At which biaxial strain in its plane does the minimum direct gap of TlI (single layer) come to 2.915 eV, within 0.008 eV? This was determined from PBE calculations in GPAW 26.7.0. The crystal structures used here had previously been relaxed with r2SCAN. Within this study, runs can be made at 0, +1.5, +3 and +4.5 % and at no other setting.

Our initial setting of 0 % gives 2.808 eV. +3 % was tried next, because the first run, made at the end of the range of settings, gave a value that was too low and left candidates on one side only. It gave 2.918 eV. Since this result is within the tolerance, no further runs were needed. In total, the search took two runs.